The task was to find, among 12 crystals that contain germanium, one whose elastic constant C13 was 64.51 GPa within 2.00 GPa. Candidates were calculated one at a time with GFN1-xTB in tblite 0.8.0. Each candidate's mean nearest-neighbour distance, taken from earlier calculations, is given in the table.

```
candidate  structure  mean nearest-neighbour distance (Å)
SiGe3Sn2        P3m1                                2.530
Si4Ge3Sn5       P3m1                                2.525
SiGeC6         P-4m2                                1.705
SiGeSn3          R3m                                2.587
SiGe        wurtzite                                2.465
Si7GeSnC7       P3m1                                1.969
Si3Ge3PbC       P3m1                                2.285
Si3Ge5Sn2        R3m                                2.473
GeC         wurtzite                                2.005
Si5GeSn2        P3m1                                2.482
SiGe2           P3m1                                2.469
Si2Ge          P-3m1                                2.435
```

In earlier results for crystals that contain germanium, the elastic constant C13 was mostly lower when the mean nearest-neighbour distance was larger. The candidates were chosen with this in mind.

1. For the first candidate, Si3Ge5Sn2, the elastic constant C13 came out as 42.22 GPa.
2. To bring the value up, we picked Si3Ge3PbC, with a smaller mean nearest-neighbour distance of 2.285 Å, and obtained 46.56 GPa.
3. Since the result was too low, we chose GeC, with a smaller mean nearest-neighbour distance of 2.005 Å. It gave 61.89 GPa.
4. A linear estimate from the last two results gave a mean nearest-neighbour distance of about 1.957 Å. The closest remaining candidate was Si7GeSnC7 (1.969 Å), which gave 91.90 GPa.

The search ended without a match. Going by the results so far and the rule that guided the search, the wanted crystal should have had a mean nearest-neighbour distance between 1.969 Å and 2.005 Å, but none of the untried candidates fell in that range. The closest result was that of GeC, at 61.89 GPa.